Calculations at the rSCAN level in VASP were used to locate the thickness of a film with (001) faces at which NaF (rock salt) attains a minimum direct gap of 6.527 eV, to within 0.007 eV. Structural relaxation preceded these calculations and was done with PBE. Runs can be carried out only at 4.7, 7, 9.4 and 11.7 Å, with no intermediate settings.

The search starts at 4.7 Å with a result of 6.394 eV.

With the first run placed at one end of the range of settings and its result too low, all remaining candidates lie on a single side. Among them, 9.4 Å comes next, and it gives 6.504 eV.

Moving in the same direction to 11.7 Å, since the last step had not gone far enough, we find 6.529 eV.

This agrees with the target of 6.527 eV within the tolerance, and the search therefore ends here.